### Finding a wanted electron affinity among films with (11-20) faces that contain sulfur

Target: an electron affinity of 1.8 eV, within 0.1 eV. The candidates are 13 films with (11-20) faces that contain sulfur. Their electron affinity is calculated one by one with r2SCAN in GPAW.

The table below shows the band gap for each candidate. These values come from earlier calculations.

```
candidate	crystal structure	film	band gap (eV)
CdS(11-20)	wurtzite	4.1 Å	2.7
MgCdS2(11-20)	R-3m	3.8 Å	1.9
HgPbS2(11-20)	R3m	6.1 Å	1.7
GaInS3(11-20)	R3c	12.7 Å	1.8
YTlS2(11-20)	R-3m	5.9 Å	1.2
KBiS2(11-20)	R-3m	8.2 Å	2.4
KInS2(11-20)	R-3m	7.9 Å	2.9
ZnHgSeS(11-20)	R3m	4.0 Å	2.2
Zn2BeSe2S(11-20)	P3m1	5.7 Å	2.6
Cd2HgS3(11-20)	P3m1	6.2 Å	1.7
Li2S(11-20)	P6_3/mmc	3.9 Å	3.5
CdHgTeS(11-20)	R3m	8.9 Å	1.4
ZnHgS2(11-20)	R3m	5.9 Å	1.9
```

Among films with (11-20) faces that contain sulfur, a larger band gap mostly goes with a smaller electron affinity. Earlier results show this. The choice of candidate follows from it. First candidate: Zn2BeSe2S(11-20). The calculation gives 3.6 eV. The result is too high. Next comes Li2S(11-20), with a larger band gap of 3.5 eV. Its value is 1.4 eV. That is too low. The next candidate has a smaller band gap. It is KInS2(11-20), with a band gap of 2.9 eV. It gives 2.5 eV. The search ends without a match. The results so far and the search rule put the wanted band gap between 2.9 eV and 3.5 eV. No untried candidate falls in that range. The closest result came from Li2S(11-20), at 1.4 eV. The search took three runs.